### Finding the strain along [11-20] under uniaxial stress that gives Bi2Se (P-3m1) a target density

We want the density of Bi2Se (P-3m1) to come to 9.029 g/cm³, give or take 0.004 g/cm³, and we look for the strain along [11-20] under uniaxial stress that does this. Each run is a PBE+D3(BJ) calculation in VASP. The available settings are 0, +1.2, +2.4 and +3.6 %, and no others can be used for a run.

The first run, at 0 %, gives 9.091 g/cm³.

So far the result is too high. We know that stretching a crystal usually lowers its density, and this tells us which side to move to. The next setting is +2.4 %, and it gives 9.029 g/cm³.

This is close enough to 9.029 g/cm³, so the search is complete after two runs.